We look for a shear modulus of 79.86 GPa, within 6.00 GPa, among 12 crystals that contain tin. The shear modulus is calculated with PET-OMat-S+D3(BJ) in UPET 0.3.1, one candidate at a time.

Earlier calculations give the volume per atom of each candidate. Here they are.

```
candidate     structure  volume per atom (Å³)
PtSn2SeS5          P3m1                  21.1
Sn5Se7S3             Cm                  24.9
GeSn3Se4S4         P3m1                  23.4
Ge3Sn3N8            P-6                  14.2
Sn3Se4S2             R3                  24.7
Si7SnC8             R3m                  10.9
HfGeSn3Se5S5       P3m1                  23.2
ZnSnN2            F-43m                  13.7
GeSn2Se6           C2/m                  24.3
SnO2               Pbcn                  12.2
PtSnSe2S2          C2/m                  22.3
Si7SnC8            P3m1                  10.9
```

Earlier results give us a rule of thumb for crystals that contain tin. When the volume per atom is larger, the shear modulus is mostly lower. This guides which candidate we try.

First candidate: PtSn2SeS5. Its shear modulus is 23.90 GPa. This is too low, so we go to a crystal with a smaller volume per atom. That is Ge3Sn3N8, with 14.2 Å³. Its result is 50.99 GPa. The result is too low. We move to a smaller volume per atom and take Si7SnC8 (R3m) (10.9 Å³). It gives 165.89 GPa. A linear estimate through the last two points gives a volume per atom of about 13.4 Å³. Among the remaining crystals, ZnSnN2 is nearest (13.7 Å³). We get 61.71 GPa. The linear estimate from the last two results is a volume per atom of about 13.2 Å³. SnO2, at 12.2 Å³, is the nearest one left. Its result is 79.22 GPa. The search is over after five runs: this crystal is the one we were looking for.